The question is which of 16 crystals that contain manganese has a volume per atom of 13.714 Å³, within 0.200 Å³. We calculate the volume per atom for one candidate at a time, with PET-OMat-S in UPET.

For every candidate, the mean atomic mass is known beforehand. It is given in the following table.

| candidate | structure | mean atomic mass (u) |
|---|---|---|
| MnZn4 | Im-3m | 63 |
| Mn2Al4CoCu | Pmmm | 43 |
| Mn2Fe5Co | C2/m | 56 |
| MnAlInNi | P4mm | 64 |
| Mn3Zn2Ga | P4/mmm | 61 |
| Mn3InC | Pm-3m | 58 |
| Mn2N | Pbcn | 41 |
| MnPt4 | I4/mmm | 167 |
| Mn2CdSiO6 | P-3m1 | 35 |
| La2MnFeO6 | Fm-3m | 48 |
| MnGaCo2 | Heusler | 61 |
| Ba3Nb2MnO9 | P-3m1 | 53 |
| NbMnSi2 | Pmn2_1 | 51 |
| Mn2FeGe | Ama2 | 60 |
| MnFeNi2 | P4mm | 57 |
| Mn2AlB2 | Cmmm | 32 |

The choice is guided by earlier results for crystals that contain manganese. In those, crystals with a higher mean atomic mass mostly show a larger volume per atom.

We start with Mn2N and obtain a volume per atom of 9.784 Å³.

Too low. The next candidate should have a higher mean atomic mass, so we take MnAlInNi, whose mean atomic mass is 64 u. Result: 14.428 Å³.

Linear estimate from the last two points: a mean atomic mass of about 60 u. The closest remaining candidate is Mn2FeGe, at 60 u, and it yields 12.094 Å³.

We are below the target and go to a higher mean atomic mass: the calculation for MnZn4, with a mean atomic mass of 63 u, yields 19.133 Å³.

Since we are above the target, we move to a lower mean atomic mass. Mn3Zn2Ga, at 61 u, gives 13.590 Å³.

This value matches the target of 13.714 Å³, so the crystal is the one sought, and we stop here.